Task: find the biaxial strain in the (010) plane at which the mean nearest-neighbour distance of GaInSbP (Pmm2) reaches 2.5298 Å within 0.0020 Å, using PBEsol calculations in VASP 6.6.1. The calculations can be run at -1.6, -0.8, 0, +0.8 and +1.6 % and at no other setting.

First, at 0 %, the result is 2.5186 Å.

The value is too low. Since stretching a crystal usually moves its atoms apart, the next setting is +0.8 %, which gives 2.5290 Å. This matches 2.5298 Å within the tolerance. The search ends after two runs.